Objective: a density of 2.31 g/cm³ ± 0.01 g/cm³ for NaPF6 (Fm-3m), reached by adjusting the biaxial strain in the (001) plane. Method: vdW-DF-C09, run in SIESTA 5.4.2. The search is confined to 0, +1.5, +3 and +4.5 %, since runs are possible at these settings only.

The initial calculation is made at 0 % and returns 2.44 g/cm³. The result so far is too high, and stretching a crystal usually lowers its density. On that basis the search continues with +3 %, which returns 2.31 g/cm³. The search ends here, since the result is close enough to the target. Total: two runs.